Target for MgPb (P4/mmm): work function of 3.859 eV, tolerance 0.001 eV. The setting varied is thickness of a film with (110) faces. Calculations use PBE in VASP. We can compute at 7.8, 10.4, 13.1 and 15.7 Å, and at no setting in between.

Starting at 7.8 Å: 3.861 eV.

Starting at an end of the range gave a value that was too high. That leaves settings on one side only. The next run uses 10.4 Å and gives 3.859 eV. This is within tolerance of the target, so the search ends.